For Al4Sb2AsP (Cm), we seek the thickness of a film with (010) faces at which the ionisation energy comes to 5.38 eV within 0.01 eV, using r2SCAN calculations in VASP. Calculations are available only at 4.1, 6.2, 8.3 and 10.4 Å, so the answer must be chosen from these settings.

The first run, at 4.1 Å, gives 5.68 eV.

The value from the first run, made at a limiting setting, exceeds the target. The search therefore continues on the only side left, where 6.2 Å gives 5.43 eV.

Still short of the target, the search continues in the same direction at 8.3 Å, which yields 5.41 eV.

Moving on in the same direction to 10.4 Å gives 5.38 eV, since the previous step had not gone far enough.

The target of 5.38 eV is thereby reached within the tolerance, after four runs in total.